The question here is which of the 10 crystals of space group I4/mmm comes to a minimum direct gap of 1.94 eV, to within 0.20 eV. Calculations are done one candidate at a time, with revPBE in FLEUR. Structures were taken as relaxed with PBEsol prior to the calculations reported here. The mean atomic mass of each candidate is already known and is listed below.

| candidate | mean atomic mass (u) |
|---|---|
| Na3Cl2F | 26.48 |
| Bi2SO2 | 96.40 |
| Ag3Cl2F | 68.92 |
| TiPb2O4 | 75.18 |
| Ba2TiO4 | 55.22 |
| Mg3Sn2O5 | 39.03 |
| Mg3Cd2O5 | 37.77 |
| Li3Cl2F | 18.45 |
| Sr2TiO4 | 41.01 |
| Mg3Zn2O5 | 28.37 |

Earlier results for crystals of space group I4/mmm show that those with a higher mean atomic mass mostly have a smaller minimum direct gap, and this guided the choice of candidates.

The search begins with Sr2TiO4, whose minimum direct gap comes out at 2.21 eV.

As the result exceeds the target, the next candidate has a higher mean atomic mass. Ba2TiO4 (55.22 u) yields 2.04 eV.

The search ends with this crystal, whose result is within the tolerance.